The volume per atom of crystals that contain germanium and the search for a match

There are 9 crystals that contain germanium to choose from. We want one with a volume per atom of 18.4 Å³, give or take 0.7 Å³. Each candidate is calculated in turn with PET-MAD-S 1.6 in UPET.

The table below gives the mean atomic mass of each candidate, which is known in advance.

```
candidate          mean atomic mass (u)
W2SiGeO8 (C2/m)                      50
VGeSnC (Pmm2)                        64
BaHgGeSe4 (Ama2)                    104
Ge2PbS3 (P-3m1)                      75
Si5Ge2Pb5 (Pmm2)                    110
GeSn3Pb2 (Imm2)                     141
Ti2GeC (P6_3/mmc)                    45
K2Ge2SbP (P3m1)                      63
GeSnTe2 (C2/m)                      112
```

Earlier results give a useful hint, at least for crystals that contain germanium. The mean atomic masses and volumes per atom mostly move together. So a candidate with a higher mean atomic mass likely has a larger volume per atom.

GeSn3Pb2 comes first. It gives 35.4 Å³. Too high. Ge2PbS3 has a lower mean atomic mass, namely 75 u, so it comes next. It gives 22.2 Å³. Fitting a straight line to the last two results gives a mean atomic mass of about 56 u. So W2SiGeO8 is next, at 50 u. Its result is 9.7 Å³. A linear estimate puts the ideal mean atomic mass at about 67 u. Among those left, VGeSnC is nearest with 64 u. It gives 18.4 Å³. This crystal is the one that was sought, and the search stops.